Search for the pressure that yields a target density in LiLaCdP2 (Pmmm)

The pressure at which the density of LiLaCdP2 (Pmmm) reaches 5.64 g/cm³, within 0.03 g/cm³, is determined from MACE-MPA-0 calculations performed with MACE 0.3.16. Only the settings 0, 2.5, 5 and 10 GPa were accessible to the calculations.

The first run, at 0 GPa, gives 5.25 g/cm³.

5 GPa was tried next, because the value so far was too low and pressure raises the density. It gave 5.63 g/cm³.

The result falls within the tolerance, and the search was terminated at this point.